This entry determines, by r2SCAN calculations in GPAW, the biaxial strain in the (0001) plane at which AlBiO3 (R3m) attains a strain normal to the plane of −0.222 % within 0.060 %. I can only run calculations at the following settings: -2.4, -1.2, +1.2 and +2.4 %.

The first run, at −2.4 %, gives 0.636 %.

The value so far is too high. Since a crystal that is stretched in a plane usually gets thinner across it, I move to +1.2 %, which gives −0.254 %.

This is within the tolerance, so I stop here.